For Ru (hcp) I look for the biaxial strain in the (0001) plane that brings the density to 12.26 g/cm³, give or take 0.04 g/cm³, using PBE in VASP. My calculations are restricted to -3, -2, -1 and 0 %, so the answer has to come from those runs.

I start at 0 %, which gives 12.20 g/cm³. The last result is too low, and stretching a crystal usually lowers its density. I therefore chose -1 % as the next setting. Result: 12.38 g/cm³. Between -1 % and 0 % there is no further setting to try. Their results bracket 12.26 g/cm³, but neither falls within the tolerance. I note 0 % as the closest, with 12.20 g/cm³, and a linear estimate of about -0.3 % for where 12.26 g/cm³ would be reached.